Finding a wanted volume per atom among crystals of space group Cm

This section looks for a volume per atom of 25.8 Å³ among 11 crystals of space group Cm, with a tolerance of 0.5 Å³. Calculations use LDA in CP2K and are done one by one. Known values of the mean atomic mass for all candidates:

| candidate | mean atomic mass (u) |
|---|---|
| Ga5InSb3N3 | 72.6 |
| SiGeN2O | 28.9 |
| GeSn2TeSe3 | 96.4 |
| TiSn2Se2S4 | 63.5 |
| Sb6C5O5 | 54.4 |
| Zn4Pb4SeS7 | 87.1 |
| Ga3InAsN3 | 55.1 |
| Co3Ni3Sn4TeS3 | 75.1 |
| Ga4Te3S | 86.7 |
| AlIn3SbAsP2 | 78.8 |
| Hg2TeS | 140.2 |

Earlier results for crystals of space group Cm show that those with a higher mean atomic mass mostly have a larger volume per atom. This guides the choice.

1. The first candidate is Co3Ni3Sn4TeS3. Its volume per atom comes out at 15.7 Å³.
2. The value is below the target, so we pick a higher mean atomic mass. Hg2TeS has 140.2 u and gives 29.0 Å³.
3. The result exceeds the target. We move to GeSn2TeSe3, with a lower mean atomic mass of 96.4 u, and get 25.7 Å³.

This meets the target of 25.8 Å³. The search ends here.